The task is to find, among 15 crystals of space group P2/m that contain oxygen, a crystal whose band gap is 0.6 eV to within 0.1 eV. I run PBEsol calculations in GPAW for one candidate after another.

From earlier calculations I already know the formation energy of each candidate:

<table>
<tr><th>candidate</th><th>formation energy (eV/atom)</th></tr>
<tr><td>HfV3O8</td><td>−2.5824</td></tr>
<tr><td>KYSO</td><td>−2.2575</td></tr>
<tr><td>TiV3O8</td><td>−2.5365</td></tr>
<tr><td>ZrTiGe2O8</td><td>−2.4720</td></tr>
<tr><td>Hf2TiGeO8</td><td>−2.9152</td></tr>
<tr><td>Co2PtPbO4</td><td>−0.8827</td></tr>
<tr><td>BaSrHfSnO6</td><td>−2.8578</td></tr>
<tr><td>Co2NiPbO4</td><td>−0.8539</td></tr>
<tr><td>LuYO3</td><td>−3.5785</td></tr>
<tr><td>Co2PdPbO4</td><td>−0.9115</td></tr>
<tr><td>Hf2SiGeO8</td><td>−2.7545</td></tr>
<tr><td>WSiGe4O8</td><td>−1.5935</td></tr>
<tr><td>Cd4SiSnO8</td><td>−1.5335</td></tr>
<tr><td>ScInCu2O4</td><td>−1.7530</td></tr>
<tr><td>Zr3SiO8</td><td>−3.1822</td></tr>
</table>

Earlier results for crystals of space group P2/m that contain oxygen show that those with a higher formation energy mostly have a smaller band gap. I use this to guide my choice. For Hf2SiGeO8, the first crystal I calculate, the result is 1.7 eV. Since the value is too high, I choose a crystal with a higher formation energy, namely KYSO at −2.2575 eV/atom. Its result is 2.1 eV. The result for KYSO moved away from the target, against the rule of thumb, so the formation energy is not all that counts. I carry on with the search. To bring the value down, I go to a crystal with a higher formation energy: Cd4SiSnO8 (−1.5335 eV/atom). It gives 0.6 eV. This is the crystal I was looking for, so the search ends here.